### Dependence of the minimum optical phonon frequency of Ca2N (R-3m) on biaxial strain in the (0001) plane

The biaxial strain in the (0001) plane at which Ca2N (R-3m) has a minimum optical phonon frequency of 163.57 cm⁻¹ (tolerance 0.50 cm⁻¹) is determined from a series of revPBE calculations with SIESTA. Calculations are available only at -1.5, -0.75, 0, +0.75 and +1.5 %.

At 0 %, the calculation yields 166.55 cm⁻¹.

This is too high. The direction of the dependence is not yet known, so a second run is made at +0.75 %. It gives 163.71 cm⁻¹. This meets the target within the tolerance. No further runs were made.